## Matching a chosen volume per atom within crystals of two elements

The search covers 10 crystals of two elements, looking for a volume per atom of 29.2 Å³ give or take 0.7 Å³. Each candidate is calculated in turn, with revPBE in VASP.

The table lists the mean atomic mass of each candidate, which is already known.

```
candidate    structure  mean atomic mass (u)
ScAl3       Cu3Au type                  31.5
SnSe              Pnma                  98.8
CuI        zinc blende                  95.2
ZrC          rock salt                  51.6
CuO           P4_2/mmc                  39.8
SiC           wurtzite                  20.0
NdN          rock salt                  79.1
MnSb         NiAs type                  88.3
AlCl         rock salt                  31.2
TiPd            P4/mmm                  77.1
```

Among crystals of two elements, a higher mean atomic mass has mostly gone with a larger volume per atom in earlier results. The search uses this as a guide, within crystals of two elements.

The first candidate is MnSb, with a volume per atom of 21.0 Å³.

The result falls short. Choosing a higher mean atomic mass leads to SnSe (98.8 u), which gives 30.1 Å³.

Linear estimate from the last two results: a mean atomic mass of about 97.8 u. The closest remaining candidate is CuI, at 95.2 u. It gives 29.3 Å³.

This is the crystal in question, and the search ends.